## Search over share of As replaced by P for a chosen lattice parameter a of GaInAs2 (R3m)

At which share of As replaced by P does the lattice parameter a of GaInAs2 (R3m) come to 7.0092 Å, within 0.0100 Å? This was determined from PBEsol calculations in VASP. The available settings are limited to 0, 16.7, 66.7, 83.3 and 100 %.

The first run, at 16.7 %, gives 7.1449 Å. Because the value lies above the target and the direction is unknown after one run, a run at 83.3 % followed. It gives 6.9650 Å. The linear estimate based on the last two points is about 67 %. Since 66.7 % is the nearest setting that can be used, it was run next and yields 7.0135 Å. This falls within the tolerance, so the search is complete after three runs.